Goal: find, among 11 crystals with the cubic perovskite structure, a crystal whose shear modulus is 84.17 GPa within 4.00 GPa. Calculations use PBEsol in the unnamed code, one candidate at a time.

Known volumes per atom of the candidates, taken from earlier calculations:

```
candidate  volume per atom (Å³)
RbZnF3                     13.8
CsBaI3                     58.0
KCdF3                      16.9
CsSnBr3                    38.1
SrHfO3                     13.8
SrTiO3                     11.8
TiGeO3                     11.3
SrNbO3                     13.0
CsPbI3                     49.1
KMnF3                      14.4
RbMnF3                     14.9
```

Earlier results for crystals with the cubic perovskite structure show that those with a larger volume per atom mostly have a lower shear modulus. This guides the choice among the candidates. The search starts with SrTiO3, whose shear modulus comes out at 117.86 GPa. The result lies above the target, so the search moves to a larger volume per atom. KCdF3, at 16.9 Å³, gives 22.14 GPa. Below target, so the next pick is SrNbO3, whose volume per atom, 13.0 Å³, is smaller. Result: 86.62 GPa. Found it. This crystal meets the tolerance after three runs.